Using VASP with HSE06, we determine the share of Si replaced by V at which the lattice parameter a of SiC (zinc blende) comes to 4.3626 Å, allowing a tolerance of 0.0020 Å. Runs are limited to 0, 3.7, 6.25 and 12.5 %, and no intermediate settings are available.

We begin at 3.7 %, which gives 4.3565 Å.

Because this is below the target and one run cannot show the trend, a second run at 6.25 % is needed. It yields 4.3631 Å. The deviation from the target is now within the tolerance. In all, two runs were made.